Which of 13 crystals that contain copper has a density of 5.462 g/cm³, within 0.300 g/cm³? The density is calculated for one candidate at a time, with PBEsol in VASP.

For each candidate, the known mean atomic mass is shown in the table.

| candidate | structure | mean atomic mass (u) |
|---|---|---|
| CuSiO3 | R3c | 28 |
| In2CuAgAu | P3m1 | 120 |
| Rb3CuO2 | P2_1/c | 59 |
| TiNbCu4 | F-43m | 66 |
| CuRh2Te4 | spinel | 111 |
| InCuAu | P6_3/mmc | 125 |
| Al2CuRh | Heusler | 55 |
| CdCu3O4 | P3m1 | 46 |
| AlGaCu2Rh2Ru2 | P4mm | 79 |
| Cu3Au3Sn2 | Amm2 | 127 |
| Ca3Cu3SbAsP | P-6 | 60 |
| Al2CuAg | Heusler | 56 |
| Zn2BeCu3 | P-3m1 | 55 |

We choose candidates using a trend in earlier results for crystals that contain copper. In these, the density is mostly higher when the mean atomic mass is higher.

1. First, AlGaCu2Rh2Ru2 is calculated. The result is 10.161 g/cm³.
2. The result is above the target. The next choice is CuSiO3, with a lower mean atomic mass of 28 u. It gives 5.501 g/cm³.

This crystal is the one we looked for. The search ends here.